Among 8 crystals of space group P3m1, we look for an effective hole mass of 0.53 mₑ within 0.02 mₑ, running PBEsol calculations in SIESTA for one candidate at a time.

For each candidate, the band gap is already known from earlier calculations:

| candidate | band gap (eV) |
|---|---|
| Ga3InP4 | 0.8 |
| MgZn5Se6 | 1.5 |
| Y2Sc3InN6 | 0.4 |
| Al5InSb4As2 | 0.3 |
| YScAl2In2N6 | 1.4 |
| GaB2As2P | 0.7 |
| MgZnCd2Se4 | 1.0 |
| LaLuO3 | 4.0 |

The choice follows a trend from earlier results for crystals of space group P3m1: where the band gap is larger, the effective hole mass is mostly larger.

The first candidate is Al5InSb4As2, and its effective hole mass comes out at 0.14 mₑ. Too low. We therefore turn to MgZn5Se6, whose band gap is larger at 1.5 eV, and obtain 0.30 mₑ. To bring the value up, we take LaLuO3, a crystal with a larger band gap of 4.0 eV. The result is 0.99 mₑ. The search ends without a match. The results so far and the rule that guides the search place the wanted crystal at a band gap between 1.5 eV and 4.0 eV, but none of the untried candidates falls in that range. The closest result is that of MgZn5Se6, at 0.30 mₑ.